The target is a band gap of 5.403 eV, with a tolerance of 0.200 eV. There are 11 crystals that contain indium to choose from. We calculate them one at a time, with HISS in the unnamed plane-wave code. The structures used here were not relaxed with the same method. They were relaxed beforehand with r2SCAN. The mean atomic mass does not need to be calculated. The table below gives it for every candidate.

```
candidate   structure  mean atomic mass (u)
InCuSeS            C2                    72
In2B3As2P3        R3m                    50
Al2In2BiP3       Amm2                    73
In2Ni3Au       P6/mmm                   100
In2CuPSe2       I-4m2                    80
ScInO3            R32                    42
Mg2GaIn3O8       R-3m                    42
Ti2InN            R3m                    56
In3CoNi2         Cmmm                    87
Ga4In3As7         R3m                    82
GaInS3       P6_3/mmc                    56
```

Earlier results for crystals that contain indium show a trend. Those with a higher mean atomic mass mostly have a smaller band gap. We use this to guide our choice.

The first candidate is In2CuPSe2. Its band gap comes out as 1.202 eV.

The value lies below the target. The next candidate should have a lower mean atomic mass. ScInO3 has 42 u, and it gives 5.442 eV.

So this crystal matches the target of 5.403 eV. We can stop the search now.